Adjusting pressure to reach a target maximum zone-centre phonon frequency without LO shift for InSe (R3m)

Using r2SCAN+D3(BJ) in VASP, I search for the pressure that gives InSe (R3m) a maximum zone-centre phonon frequency without LO shift of 245.1 cm⁻¹, with a tolerance of 1.0 cm⁻¹. The available settings are 0, 2, 4 and 6 GPa. I cannot run the calculation at any other value.

Starting at 6 GPa, I get 253.2 cm⁻¹.

Because the first run, at the end of the range, gave a value that was too high, I could only move in one direction. I chose 4 GPa and obtained 245.8 cm⁻¹. The search is complete after two runs, as the result falls within the tolerance.